The goal is the pressure that brings the volume per atom of Ta2NbVO10 (Amm2) to 15.447 Å³, within 0.100 Å³. We calculate with PBE in SIESTA. Runs exist only at the following settings: 0, 5, 10, 15 and 20 GPa.

The search begins at 0 GPa, which gives 16.428 Å³. So far the result is too high. Because pressure lowers the volume per atom, the next run uses 10 GPa and obtains 14.755 Å³. A straight line through the two latest runs hits the target at roughly 5.9 GPa. At 5 GPa, the nearest available setting, the result is 15.495 Å³. The target, 15.447 Å³, is reached within the tolerance, and the search stops.